We ask at which pressure the density of BaSrCd4As4 (P-3m1) reaches 6.263 g/cm³, within 0.010 g/cm³, and answer with PET-OMat-S+D3(BJ) calculations in UPET 0.3.1. We restrict the search to 0, 0.5, 1 and 2 GPa, since these are the only settings at which a run is possible.

At 0 GPa, our first run yields 6.181 g/cm³. The value so far is too low. Since pressure raises the density, we move to 0.5 GPa, which gives 6.239 g/cm³. The direction is right and the step too short, so we continue to 2 GPa and obtain 6.407 g/cm³. Since 0.5 GPa and 2 GPa bracket the target, we try 1 GPa, which lies between them, and get 6.295 g/cm³. Settings 0.5 GPa and 1 GPa are neighbours, and their results bracket 6.263 g/cm³. Neither result is close enough. We report 0.5 GPa as the closest, at 6.239 g/cm³, and a linear interpolation puts the target near 0.71 GPa.